Among 12 crystals that contain zinc, the target is an elastic constant C44 of 10.2 GPa to within 2.0 GPa. Calculations use SevenNet-l3i5 in SevenNet and treat one candidate at a time. Earlier calculations give the formation energy of each candidate, listed below.

```
candidate,structure,formation energy (eV/atom)
Zn5Te4Se,I-4m2,-0.523
Mg2ZnCdO4,R3m,-1.901
Mg4ZnO5,I4/m,-2.425
CaZn3O4,P-43m,-1.743
CaZnSn2O6,R3,-1.878
ZnAlAu,half-Heusler,-0.299
MgHf2ZnO6,R3,-2.892
MgZn4Cd3O8,R-3m,-1.314
MgZn3Cd2O6,R3,-1.465
ZnGaInTe4,I-4,-0.395
Ba3ZnP2O,P4/mmm,-1.289
ZnPbSb4O12,P-31m,-1.399
```

The search draws on a trend seen earlier for crystals that contain zinc: a higher formation energy mostly comes with a lower elastic constant C44.

For Mg2ZnCdO4, the first candidate, the elastic constant C44 comes out at 57.9 GPa. Since the value is above the target, the next candidate has a higher formation energy: ZnGaInTe4 at -0.395 eV/atom, giving 18.6 GPa. The result exceeds the target. Moving to a higher formation energy, we take ZnAlAu (-0.299 eV/atom), which gives 9.6 GPa. This crystal meets the target of 10.2 GPa, and the search stops here.